The question here is at which biaxial strain in the (10-10) plane the mean nearest-neighbour distance of WMoN2 (P3m1) reaches 1.950 Å, within 0.003 Å, and calculations with PET-OMAD-S in UPET are used to answer it. It should be kept in mind that the available settings are restricted to -3, -1.5, 0, +1.5 and +3 %, and no calculation can be performed between or beyond them.

At 0 %, the starting point, the result is 1.976 Å. It is known that stretching a crystal usually moves its atoms apart. With the current value too high, this fixes the side on which the search must continue, and the run with -1.5 % returned 1.958 Å. Moving on in the same direction, as the last step did not go far enough, we reach -3 %, where the calculation gives 1.950 Å. With this value inside the tolerance, the search comes to an end.

Taken together, the runs form the sequence set out in the following table.

| strain (%) | mean nearest-neighbour distance (Å) |
|---|---|
| 0 | 1.976 |
| -1.5 | 1.958 |
| -3 | 1.950 |